It was to be determined which of 10 crystals that contain gallium has an elastic constant C44 of 15.9 GPa within 2.0 GPa. Candidates were calculated one after the other using SevenNet at the SevenNet-l3i5 level. From earlier calculations, the following values of volume per atom are available for the candidates.

\begin{tabular}{lrr}
\hline
candidate & structure & volume per atom (Å³) \\
\hline
ScGaIn2O6 & R3 & 12.1 \\
Al2Ga3AsP4 & R3m & 21.3 \\
GaAs & zinc blende & 23.8 \\
AlGa2Sb3 & P3m1 & 29.8 \\
LuGaIn2O6 & R3 & 12.5 \\
Mg3ScGaO6 & R3m & 11.9 \\
AlGaCu & half-Heusler & 16.3 \\
Mg2AlGa3O8 & R-3m & 10.5 \\
Mg4Ga2O7 & P6\_3/mmc & 11.6 \\
GaIn2Te2Se & P3m1 & 28.0 \\
\hline
\end{tabular}

Among crystals that contain gallium, a larger volume per atom has mostly been found together with a lower elastic constant C44 in earlier results. The choice of the next candidate is guided by this.

Mg4Ga2O7 was calculated first, yielding an elastic constant C44 of 49.8 GPa.

The value exceeds the target. Accordingly, GaAs, whose volume per atom is larger at 23.8 Å³, was calculated next and yielded 36.4 GPa.

A result above the target was obtained, so AlGa2Sb3 was selected, having a larger volume per atom of 29.8 Å³. The calculation gave 15.3 GPa.

This crystal meets the tolerance and is recorded as the result of the search, which required three runs.